This search asks which shear strain between [001] and [010] gives Si10GeSn (Cm) a band gap of 0.294 eV, within 0.005 eV. The calculations are done with PBE in VASP 6.6.1. Runs can be done at 0, +0.75, +1.5 and +2.25 %, but not at any setting in between or beyond.

Our starting point is 0 %, which gives 0.305 eV. The value from the first run, taken at one end of the settings, is too high. Settings on one side are all that is left to try. Next comes +0.75 %, giving 0.282 eV. The target of 0.294 eV sits between the results of two neighbouring settings, 0 % and +0.75 %, but neither result is close enough. 0 % is the nearer of the two, with 0.305 eV. Joining the two results with a straight line gives an estimate of about +0.36 %.